# A target maximum zone-centre phonon frequency without LO shift among crystals that contain chromium

Which of 10 crystals that contain chromium has a maximum zone-centre phonon frequency without LO shift of 367.49 cm⁻¹, within 10.00 cm⁻¹? The maximum zone-centre phonon frequency without LO shift is calculated with PET-OMat-S in UPET 0.3.1 for one candidate at a time. The table below lists the mean atomic mass, already known, for each candidate.

```json
[
  {"candidate": "ZnCrSe2", "structure": "P3m1", "mean atomic mass (u)": 68.8},
  {"candidate": "Cr6InSi", "structure": "Pm-3", "mean atomic mass (u)": 56.9},
  {"candidate": "Ti3CrCN3", "structure": "Pm", "mean atomic mass (u)": 31.2},
  {"candidate": "HfCr4C5", "structure": "R-3m", "mean atomic mass (u)": 44.7},
  {"candidate": "CrOsW2O12", "structure": "Imm2", "mean atomic mass (u)": 50.1},
  {"candidate": "TiCrC2", "structure": "P4/mmm", "mean atomic mass (u)": 31.0},
  {"candidate": "CrAgS2", "structure": "R3m", "mean atomic mass (u)": 56.0},
  {"candidate": "TiCrRu2N2", "structure": "P4mm", "mean atomic mass (u)": 55.0},
  {"candidate": "Ti2CrN3", "structure": "I4/mmm", "mean atomic mass (u)": 31.6},
  {"candidate": "CrSnO4", "structure": "Cmmm", "mean atomic mass (u)": 39.1}
]
```

Earlier results for crystals that contain chromium show that those with a higher mean atomic mass mostly have a lower maximum zone-centre phonon frequency without LO shift, which guides the choice among these candidates.

1. For HfCr4C5, the first candidate, the result is 667.50 cm⁻¹.
2. That is too high, so a crystal with a higher mean atomic mass comes next: ZnCrSe2, whose mean atomic mass is 68.8 u. It gives 224.12 cm⁻¹.
3. Taking a straight line through the last two results, a mean atomic mass of about 61.0 u should meet the target. This makes Cr6InSi, at 56.9 u, the next choice, and it gives 370.72 cm⁻¹.

The crystal thus meets the target within the tolerance, and the search ended.